Using PBE in VASP, we calculate the refractive index of 9 crystals of three elements one at a time until one comes to 1.99, within 0.04. From earlier calculations, the candidates have these values of minimum direct gap:

| candidate | structure | minimum direct gap (eV) |
|---|---|---|
| NaAgCl2 | P4/mmm | 3.238 |
| CsTlI2 | P4/mmm | 2.854 |
| ZnPbS2 | P3m1 | 1.697 |
| Al2B3P5 | C2 | 1.661 |
| ZrZnO3 | R3c | 3.557 |
| Rb2TiF6 | P-3m1 | 4.856 |
| MgTiO3 | cubic perovskite | 2.158 |
| SrCdF4 | P4/mmm | 4.064 |
| Rb2PdC2 | P-3m1 | 1.527 |

For crystals of three elements, previous results suggest that the refractive index is mostly lower where the minimum direct gap is larger. The choice is guided by this.

1. We calculate SrCdF4 first and obtain 1.58.
2. Too low. The next candidate, NaAgCl2, has a smaller minimum direct gap (3.238 eV) and gives 1.93.
3. The linear estimate from the last two results places the target near a minimum direct gap of 3.096 eV. The closest remaining candidate is CsTlI2, at 2.854 eV, which yields 2.11.

There is no match, then. According to both the search rule and the results in hand, the crystal we want ought to have a minimum direct gap somewhere between 2.854 eV and 3.238 eV. None of the untried candidates lies between those values. Of everything computed, NaAgCl2 came closest, at 1.93.